Among 11 crystals of space group Imm2, the aim is to find one whose minimum direct gap is 0.89 eV, within 0.06 eV. Each candidate is calculated in turn with PBEsol using VASP.

The table below lists the formation energy of every candidate, taken from earlier calculations.

| candidate | formation energy (eV/atom) |
|---|---|
| Ga2InN3 | −0.395 |
| MgHg2S3 | −0.581 |
| AlGaInP3 | −0.375 |
| Si2Sn | 0.114 |
| GaB2Sb2As | 0.180 |
| Sc2AlIn2N5 | −0.938 |
| Ga5SbAs2P2 | −0.276 |
| MgAl2Ga2CdO8 | −2.388 |
| Al3BiAsP | −0.230 |
| Mg3Te2Se | −0.943 |
| Al2BAs3 | −0.170 |

For crystals of space group Imm2, earlier results suggest that the minimum direct gap is mostly smaller where the formation energy is higher. The choice of candidates follows this trend.

For the first candidate, Si2Sn, the result is 0.58 eV. To bring the value up, a crystal with a lower formation energy is chosen: Al2BAs3, at −0.170 eV/atom. It gives 0.91 eV. This is the crystal the search was looking for, found after two runs.